# How we picked a crystal by its formation energy from crystals of 5 elements

Among 12 crystals of 5 elements, we looked for a crystal whose formation energy came to -0.2189 eV/atom, to within 0.0400 eV/atom, running PBE+D3(BJ) in the unnamed code for one candidate at a time.

The mean atomic mass of every candidate was already known and was listed as follows.

```
candidate      structure  mean atomic mass (u)
TaNbWSe4S2            Cm                    93
Hg3AsSe3SI        P6_3mc                   119
Re3MoTe3Se2S3         Cm                   108
As4Se2S2BrCl3         Pm                    59
TaMo2SnSe4S4        P3m1                    78
TiNbW2Se4S4        P-6m2                    79
TaMo2SnSe6S2       P-6m2                    86
SiGe2SnSe4S4          Pm                    61
Sr2ZnFe2Sb2O8     I4/mmm                    48
Pt2Mo2TeSe4S3       P3m1                    93
CaCdCu2Sn4O8        I4mm                    55
As4Se2S2Br3Cl         Pm                    66
```

For crystals of 5 elements, earlier results suggested that when the mean atomic mass was higher, the formation energy was mostly higher too. That steered the choice.

We started with TaMo2SnSe6S2, which gave -0.5632 eV/atom.

With the result below the target, we chose Re3MoTe3Se2S3, which had a higher mean atomic mass at 108 u, and got -0.2901 eV/atom.

From the last two results, a straight line gave about 114 u as the mean atomic mass to aim for. Among the remaining crystals Hg3AsSe3SI was closest, at 119 u, and it gave -0.2349 eV/atom.

That matched the target of -0.2189 eV/atom, and the search ended after three runs.